### Finding the pressure that gives MnNiSb (half-Heusler) a chosen density

At which pressure does the density of MnNiSb (half-Heusler) come to 7.95 g/cm³, within 0.07 g/cm³? Calculations with SevenNet-0 in SevenNet give the answer. Calculations are available only at the following settings: 0, 5, 10, 15 and 20 GPa.

We start at 0 GPa, which gives 7.53 g/cm³.

Given that the value is too low and that pressure raises the density, the appropriate next setting is 5 GPa. It yields 7.96 g/cm³. That is close enough to the target of 7.95 g/cm³, and the search ends after two runs.